This section determines the thickness of a film with (11-20) faces at which the ionisation energy of HgCdTe2 (P3m1) equals 5.52 eV to within 0.01 eV, using r2SCAN calculations in VASP. The available runs are restricted to 4.6, 6.9, 9.2 and 11.5 Å, and no intermediate settings can be computed.

A first calculation at 11.5 Å gives 5.38 eV. The search began at an extreme of the available settings. The value obtained there was too low, which leaves only settings on one side. Of these, 9.2 Å is taken next and gives 5.45 eV. Since the last step moved towards the target without reaching it, the setting is advanced further, to 6.9 Å, where the value is 5.52 eV. With this result inside the tolerance, the search ends.

All runs discussed in this section are summarised in the table below, in the order of execution.

```
thickness (Å)  ionisation energy (eV)
11.5                             5.38
9.2                              5.45
6.9                              5.52
```